**Films that contain phosphorus: locating a crystal with a prescribed electron affinity**

Among 11 films that contain phosphorus, the aim was to find one with an electron affinity of 2.0 eV within 0.1 eV. The electron affinity was calculated for one candidate at a time with PBE+D3(BJ) in GPAW. These calculations were performed on structures previously relaxed with PBEsol.

Previously calculated values of the band gap for the candidates are summarised below.

| candidate | crystal structure | film | band gap (eV) |
|---|---|---|---|
| AlP(110) | zinc blende | 17.4 Å | 1.142 |
| GaInP2(11-20) | R3m | 6.0 Å | 0.535 |
| Sb2PClO(100) | P4/nmm | 3.9 Å | 0.810 |
| Ga2AsP(010) | Cm | 11.7 Å | 1.295 |
| Ga2PN(11-20) | P3m1 | 7.0 Å | 1.162 |
| Ga3SbAsP(11-20) | P3m1 | 8.1 Å | 0.920 |
| In3As2P(11-20) | P3m1 | 8.5 Å | 1.110 |
| BP(10-10) | wurtzite | 13.8 Å | 0.464 |
| AlGaSbP(11-20) | P3m1 | 6.1 Å | 0.434 |
| Al3GaP4(010) | Cm | 3.9 Å | 2.163 |
| NaPF6(001) | Fm-3m | 3.9 Å | 7.083 |

The choice was guided by earlier results for films that contain phosphorus, in which a larger band gap mostly went with a smaller electron affinity.

The initial candidate, GaInP2(11-20), gave an electron affinity of 4.7 eV. The next candidate, NaPF6(001), was chosen for its larger band gap of 7.083 eV, because the previous value was too high. It gave 2.0 eV. This crystal was therefore the one sought, and the search ended.